Search among crystals that contain tin by electronic permittivity

Which of 10 crystals that contain tin has an electronic permittivity of 6.4, within 0.2, is determined by calculating the electronic permittivity for one candidate at a time with PBE in the unnamed code.

The minimum direct gap of each candidate is known from earlier calculations and is listed below.

\begin{tabular}{lrr}
\hline
candidate & structure & minimum direct gap (eV) \\
\hline
Si7SnC8 & R3m & 2.064 \\
SnPbO3 & cubic perovskite & 2.064 \\
SnO2 & P3\_121 & 1.934 \\
HfPtSn & half-Heusler & 1.853 \\
Si7SnC8 & Pm & 1.583 \\
Mg2SnO4 & spinel & 1.938 \\
Cs2SnCl6 & Fm-3m & 2.654 \\
SnSiO4 & I4\_1/amd & 1.959 \\
KSn2Cl5 & I4/mcm & 3.129 \\
SiGe2Sn3C6 & Cm & 1.530 \\
\hline
\end{tabular}

A trend is known from earlier results for crystals that contain tin: a larger minimum direct gap mostly goes with a lower electronic permittivity. It is applied here to guide the choice.

Calculation of the first candidate, Si7SnC8 (Pm), yields 7.5. A larger minimum direct gap is sought because the last value is too high. The candidate HfPtSn (1.853 eV) is taken and gives 16.6. The result for HfPtSn moved away from the target, against the rule of thumb, so the minimum direct gap is not all that counts. The search is continued. As the last value lies above the target, KSn2Cl5, with a larger minimum direct gap of 3.129 eV, follows. It yields 3.9. A smaller minimum direct gap is sought because the last value is too low. The candidate Cs2SnCl6 (2.654 eV) is taken and gives 2.7. A step away from the target is seen for Cs2SnCl6, against the rule of thumb. The minimum direct gap is thus not all that matters. The search is resumed. As the last value lies below the target, SnPbO3, with a smaller minimum direct gap of 2.064 eV, follows. It yields 6.3. The crystal sought is thereby found, and no further candidates are examined.